### Search over the pressure for a target mean nearest-neighbour distance of GaInTe2 (I222)

Calculations with r2SCAN in VASP 6.6.1 were used to establish the pressure at which GaInTe2 (I222) attained a mean nearest-neighbour distance of 2.878 Å, with a tolerance of 0.002 Å. The grid of settings comprised 0, 0.5, 1 and 2 GPa only.

A first calculation was made at 1 GPa and gave 2.871 Å. The value obtained so far was too low. Since pressure usually brings the atoms closer together, the next run used 0 GPa, which gave 2.886 Å. A straight line through the last two runs reached the target at about 0.53 GPa. The nearest available setting was 0.5 GPa, which gave 2.878 Å. The value was within the tolerance, and the search was complete after three runs.